Searching among crystals that contain titanium for a target elastic constant C44

Which of 9 crystals that contain titanium has an elastic constant C44 of 46 GPa, to within 2 GPa? We calculate the elastic constant C44 with SevenNet-0 in SevenNet, one candidate at a time. The formation energy of each candidate is known from earlier calculations and is listed below.

| candidate | structure | formation energy (eV/atom) |
|---|---|---|
| Hf2TiC2O | I4/mmm | -1.50 |
| TiCrN2 | P4/mmm | -1.13 |
| TiCr2MoC2 | P4mm | -0.39 |
| ZrTiCrN3 | I4mm | -1.25 |
| HfTiNbN3 | P3m1 | -1.52 |
| TiNi2Sb | P6_3/mmc | -0.45 |
| TiReGe | P-62m | -0.47 |
| TiTaCN | P-6m2 | -0.84 |
| TiSiC2 | R3m | -0.24 |

Among crystals that contain titanium, a higher formation energy has mostly gone together with a lower elastic constant C44 in earlier results, and we use this to choose.

For the first candidate, TiReGe, the calculation gives 42 GPa. Too low. The next candidate, TiTaCN, has a lower formation energy (-0.84 eV/atom) and gives 47 GPa. Since the result lies within the tolerance, this is the crystal sought and no further candidates need checking.